# Which of the crystals that contain arsenic has the wanted maximum zone-centre phonon frequency without LO shift?

Task: among 10 crystals that contain arsenic, find one with a maximum zone-centre phonon frequency without LO shift of 321.35 cm⁻¹, within 20.00 cm⁻¹. Each candidate is calculated separately with PBE in VASP 6.6.1.

Before starting, look at the volume per atom of the candidates, which earlier calculations provide:

```
candidate  structure  volume per atom (Å³)
InAsO4          Cmmm                  11.5
Ga3AsP2         P3m1                  21.8
Al2B3As5          C2                  17.4
AlBSbAs         P3m1                  21.1
Cd2AsBr         P3m1                  33.3
Al7As5P2         R3m                  22.7
BaMg2AsP        P4mm                  29.5
AlGa2As3        P3m1                  23.7
CrCuAsBr         R3m                  20.6
LaTiAsO6        P312                  13.0
```

To pick the next candidate, we use a trend seen in earlier results for crystals that contain arsenic: a larger volume per atom mostly comes with a lower maximum zone-centre phonon frequency without LO shift. The first candidate is AlBSbAs, with a maximum zone-centre phonon frequency without LO shift of 575.13 cm⁻¹. Too high. A larger volume per atom is needed, so BaMg2AsP (29.5 Å³) is next, giving 362.04 cm⁻¹. A straight line through the last two results puts the target at a volume per atom of about 31.1 Å³. Among the candidates left, Cd2AsBr comes nearest (33.3 Å³), and it gives 196.15 cm⁻¹. Here the search comes to an end without finding a suitable crystal. Based on the results and on the rule used to choose candidates, a volume per atom between 29.5 Å³ and 33.3 Å³ would be needed, but none of the untried candidates has one. For reference, the closest result was for BaMg2AsP, at 362.04 cm⁻¹.